For MgZnO2 (P3m1), we searched for the biaxial strain in the (0001) plane at which the strain normal to the plane equals 0.55 % to within 0.10 %, using PBE as implemented in VASP. Only the settings -1, -0.5, +0.5 and +1 % are accessible in these calculations.

The first run, at +0.5 %, gives -0.52 %.

Our value is too low. We know that a crystal that is stretched in a plane usually gets thinner across it, so the next setting to try is -0.5 %, and it yields 0.50 %. This meets the target of 0.55 %: the run at -0.5 % gives 0.50 %. The search needed two runs.